Using VASP at the PBEsol level, we search for the strain along [0001] under uniaxial stress that brings the maximum zone-centre phonon frequency without LO shift of K3NaCr2O8 (P-3m1) to 979.68 cm⁻¹ within 0.40 cm⁻¹. We considered exclusively the values 0, +1, +2 and +3 %.

Starting from 0 %, the result is 985.52 cm⁻¹. An initial calculation at the limit of the range gave a value above the target. Only settings in one direction are therefore left, and +1 % follows with 982.53 cm⁻¹. Following a straight line through the latest pair of runs points to roughly +2.0 %. The calculation at +2 % returns 979.79 cm⁻¹. Since this matches the target of 979.68 cm⁻¹ within the tolerance, no further runs are needed.